On the share of C replaced by N required for a given lattice parameter a of HfTaC2 (R-3m)

This section seeks the share of C replaced by N that brings the lattice parameter a of HfTaC2 (R-3m) to 3.195 Å within 0.001 Å, using a series of MACE-MPA-0 calculations in MACE. The set of settings at which calculations were possible is limited to 0, 7.14, 12.5 and 25 %.

The search begins at 25 %, where the value obtained is 3.193 Å.
A value that is too low at an extreme setting leaves only one direction open. Accordingly, 7.14 % was examined next, and it gave 3.199 Å.
The target falls between the values found at 7.14 % and 25 %. An intermediate setting, 12.5 %, is chosen next and gives 3.196 Å.
The result is therefore within the tolerance, and the search concludes.
An interpolation between the runs places the exact value of 3.195 Å at approximately 16.67 %.